## Volume per atom of Al2HgTe4 (I-4) as a function of share of Al replaced by In

The aim is to find the share of Al replaced by In at which the volume per atom of Al2HgTe4 (I-4) reaches 33.17 Å³, within 0.06 Å³. This is determined with MACE-MPA-0+D3(BJ) calculations in MACE. Runs are available at 0, 25, 50, 75 and 100 % and at no intermediate or further settings.

A first run at 100 % results in 34.81 Å³. The first run used a setting at one end of the available range, and the result was too high. Only settings on one side are therefore left, and 75 % was run next. It gave 34.32 Å³. Drawing a straight line through the last two points puts the target near 16 %. The run at 25 %, the nearest available setting, gives 32.98 Å³. Since the target is between the values at 25 % and 75 %, 50 % is chosen next. The result is 33.30 Å³. The target of 33.17 Å³ lies between the results for 25 % and 50 %, which are neighbouring settings, but neither result is within the tolerance. The closest is 50 %, with 33.30 Å³. A straight line between the two results reaches the target at about 40 %.